We want the strain normal to the plane of MgCdS2 (R3m) to equal 1.54 %, within 0.30 %. The setting we vary is the biaxial strain in the (10-10) plane. Each run is a PBEsol calculation in VASP. Keep in mind that only a few settings are available. They are -3, -1.5, +1.5 and +3 %.

First we try -3 %. We obtain 3.34 %.

The current value is too high. Here the physics helps, since a crystal that is stretched in a plane usually gets thinner across it. The next setting is therefore -1.5 %. It gives 1.65 %.

This result is within the tolerance. No more runs are needed.